**Screening crystals that contain selenium for a target minimum direct gap**

Which of 9 crystals that contain selenium has a minimum direct gap of 0.37 eV, within 0.08 eV? The minimum direct gap is calculated for one candidate at a time with PBEsol in SIESTA. The crystal structures had been relaxed with LDA before these calculations. Already available for all candidates is the mean atomic mass, listed here:

```json
[
  {"candidate": "Zn5TeSe4 (R3m)", "mean atomic mass (u)": 77.04},
  {"candidate": "Na2Li2TeSe (P4mm)", "mean atomic mass (u)": 44.41},
  {"candidate": "ScInSe2 (I4/mcm)", "mean atomic mass (u)": 79.43},
  {"candidate": "Pb2SeS (C2/m)", "mean atomic mass (u)": 131.36},
  {"candidate": "Zn3SeS2 (Imm2)", "mean atomic mass (u)": 56.54},
  {"candidate": "Cd6TeSe5 (Cm)", "mean atomic mass (u)": 99.74},
  {"candidate": "Na2Cu2TeSe (P4mm)", "mean atomic mass (u)": 63.27},
  {"candidate": "Pb4Te3Se (R-3m)", "mean atomic mass (u)": 161.32},
  {"candidate": "Na2Ag2TeSe (P4mm)", "mean atomic mass (u)": 78.05}
]
```

For crystals that contain selenium, earlier results suggest that the minimum direct gap is mostly smaller where the mean atomic mass is higher. The choice of candidates follows this trend. For the first candidate, Na2Li2TeSe, the result is 2.14 eV. That is too high, so a crystal with a higher mean atomic mass comes next: Pb2SeS, whose mean atomic mass is 131.36 u. It gives 0.18 eV. Too low, so ScInSe2 is tried next, with a lower mean atomic mass of 79.43 u. Its result is 0.39 eV. With this result the target is met, and the search among the crystals is complete.